The target is a band gap of 1.48 eV, with a tolerance of 0.07 eV. We compute candidates from 14 films that contain indium one after the other, using PBE in GPAW 26.7.0. Earlier calculations give the mean nearest-neighbour distance for every candidate, as the following table shows.

\begin{tabular}{lrrr}
\hline
candidate & crystal structure & film & mean nearest-neighbour distance (Å) \\
\hline
AlIn(101) & P4/mmm & 7.7 Å & 2.98 \\
InBiO3(100) & Pnma & 6.1 Å & 2.13 \\
In2SbP(11-20) & P3m1 & 4.4 Å & 2.59 \\
AlIn2P3(11-20) & P3m1 & 8.2 Å & 2.45 \\
AlInAsP(11-20) & R3m & 10.3 Å & 2.46 \\
GaInS3(010) & Cm & 7.6 Å & 2.34 \\
InAu(110) & P4/mmm & 5.3 Å & 2.98 \\
Ta6Ga7In2(100) & – & 10 Å, In at the surface & 2.76 \\
Li3GaIn(11-20) & – & 9 Å, In at the surface & 2.73 \\
CuInS2(11-20) & P3m1 & 3.9 Å & 2.30 \\
InBi(100) & P4/nmm & 7.4 Å & 3.24 \\
GaInSb2(11-20) & R3m & 9.1 Å & 2.73 \\
Al2In(10-10) & CdI2 type & 13.3 Å & 2.86 \\
InBP2(11-20) & R3m & 3.7 Å & 2.05 \\
\hline
\end{tabular}

Among films that contain indium, a larger mean nearest-neighbour distance has mostly gone together with a smaller band gap in earlier results, and the search makes use of this.

1. We begin with GaInSb2(11-20) and find 0.64 eV.
2. The result lies below the target. We move to a smaller mean nearest-neighbour distance and choose GaInS3(010) (2.34 Å), which yields 1.67 eV.
3. The last two results define a line that meets the target at a mean nearest-neighbour distance of roughly 2.41 Å. We choose AlIn2P3(11-20), with 2.45 Å, and get 1.48 eV.

The value meets the target of 1.48 eV within the tolerance, so this crystal is the one we want.